Which of 13 crystals that contain antimony has a mean nearest-neighbour distance of 2.7560 Å, within 0.0300 Å? The mean nearest-neighbour distance was calculated for one candidate at a time with r2SCAN+SOC in the unnamed plane-wave code.

Each candidate is listed below together with its known mean atomic mass.

```
candidate           mean atomic mass (u)
In3SbAsP (P3m1)                    95.35
B3SbAsP (P3m1)                     43.35
Li7SbO6 (R3)                       19.02
In2AuSb3 (P-3m1)                  131.98
Cu2Sb (P4/nmm)                     82.95
KCdSb (P4/nmm)                     91.09
InSb (zinc blende)                118.29
Al3SbAsP (P3m1)                    51.43
CuSbS2 (R-3m)                      62.36
Ga7Sb3As4 (R3)                     82.36
Al2GaSb2As (Cm)                    73.69
InBSb2 (P3m1)                      92.29
Ga3SbAsP (P3m1)                    72.80
```

In earlier results for crystals that contain antimony, crystals with a higher mean atomic mass have mostly shown a larger mean nearest-neighbour distance. This observation is used to choose among the candidates. A first calculation on B3SbAsP yields 2.0403 Å. The next candidate is InSb, selected for its higher mean atomic mass of 118.29 u, since the previous value was too low. Its result is 2.8390 Å. The last two results define a straight line. It reaches the target at a mean atomic mass of about 110.50 u. Among those left, In3SbAsP is closest, at 95.35 u, and gives 2.6328 Å. No untried candidate has a mean atomic mass in the range from 95.35 u to 118.29 u, which is where the results so far and the guiding rule place the wanted crystal. The search therefore stops here. The nearest value obtained was 2.8390 Å, for InSb.